To find the share of Co replaced by Ir that brings the Young's modulus of GaCo (CsCl type) to 130.0 GPa (tolerance 3.0 GPa), we ran a series of MACE-MPA-0 calculations in MACE 0.3.16. Only the settings 0, 25, 50, 75 and 100 % are accessible in the present set of runs.

At 50 %, the initial calculation yields 148.0 GPa. This is too high. Since one run does not show which direction to take, a second run was made at 100 %, giving 129.3 GPa. No further settings were tried, as this value falls within the tolerance. The search thus required two runs. Between the runs, interpolation places 130.0 GPa at about 98.1 %.